At which pressure does the lattice parameter c of NiRuSi4 (R-3m) come to 19.173 Å, within 0.010 Å? This is answered with calculations in VASP 6.6.1, using PBEsol. Runs can be carried out at 0, 2, 4 and 8 GPa and at no other settings.

We begin with a run at 4 GPa. This gives 19.280 Å. The last value was too high. It is known that pressure usually shortens the lattice parameters. We therefore try 8 GPa. With this setting the result is 19.175 Å. The result falls inside the tolerance. The search is complete.